## Searching indium-doped crystals that contain nitrogen for a chosen change in volume per atom

We look for a crystal with a change in volume per atom of 4.2 % within 0.1 % among 10 indium-doped crystals that contain nitrogen. Each candidate gets its own PET-OMat-S calculation in UPET. Earlier calculations give the distance to the site's neighbours of each candidate, as the following table lists.

| candidate | crystal structure | defect | mean distance to neighbours (Å) |
|---|---|---|---|
| Sr2NCl | R-3m | In-doped, cell of 28 atoms | 2.2984 |
| Ge2SiN4 | R3m | In-doped, cell of 28 atoms | 2.0443 |
| MgGa2SiN4 | I-42m | In-doped, cell of 40 atoms | 2.1387 |
| Sc3Al2N5 | R-3m | In-doped, cell of 40 atoms | 2.2447 |
| LiSi2N3 | Cmc2_1 | In-doped, cell of 36 atoms | 2.0897 |
| CdGeN2 | R3m | In-doped, cell of 28 atoms | 2.1518 |
| Si3Ge3N8 | P-6 | In-doped, cell of 28 atoms | 2.0526 |
| Zn3N2 | Ia-3 | In-doped, cell of 40 atoms | 2.2090 |
| MgGeN2 | P3m1 | In-doped, cell of 36 atoms | 2.0631 |
| Zn3Si2GeN6 | P31m | In-doped, cell of 36 atoms | 2.1653 |

We let earlier results guide the choice: for indium-doped crystals that contain nitrogen, the change in volume per atom is mostly smaller where the distance to the site's neighbours is larger. The first candidate is In-doped CdGeN2, and its change in volume per atom comes out as 0.5 %. We need a smaller distance to the site's neighbours and take In-doped Ge2SiN4, with 2.0443 Å. It returns 4.1 %. This meets the target 4.2 %, so this crystal is the one we look for. The search ends after two runs.